## Which of the crystals that contain tin comes closest to the target bulk modulus

We have been working through 10 crystals that contain tin to find one with a bulk modulus of 79.9 GPa, within 6.0 GPa, by calculating the bulk modulus of each candidate in turn with SevenNet-l3i5 in SevenNet.

Previous calculations provide the formation energy for all candidates, which are summarised in the table that follows.

| candidate | structure | formation energy (eV/atom) |
|---|---|---|
| CoNiSn8 | C222 | -0.0873 |
| SnSe2 | Fd-3m | -0.3356 |
| CoAg4PdSn2 | Pm | -0.0236 |
| Ge3SnTe2S2 | Pm | -0.1921 |
| Ba3ZrSnPbO9 | Amm2 | -2.3744 |
| ZrGe2SnO6 | P4/mmm | -1.4540 |
| Si5Ge6Sn | P3m1 | 0.0472 |
| ZnSnO3 | R32 | -1.5007 |
| Si3Sn2Pb3 | Pm | 0.3436 |
| Al4CdSnO8 | F-43m | -2.3405 |

Since earlier work on crystals that contain tin found that a higher formation energy usually accompanies a lower bulk modulus, the candidates were chosen with this in mind.

For Al4CdSnO8, the first candidate, the bulk modulus turned out to be 166.3 GPa. That was higher than wanted, so the search continued with SnSe2, which has a higher formation energy at -0.3356 eV/atom. Its result was 27.9 GPa. Since the value lay below the target, the next candidate was ZrGe2SnO6, which has a lower formation energy of -1.4540 eV/atom, and its calculation returned 166.2 GPa. Taken together, the results so far and the rule that guided the search place the wanted crystal at a formation energy between -1.4540 eV/atom and -0.3356 eV/atom, yet none of the untried candidates falls in that range, so the search ends here without a match. The closest result was that of SnSe2, at 27.9 GPa.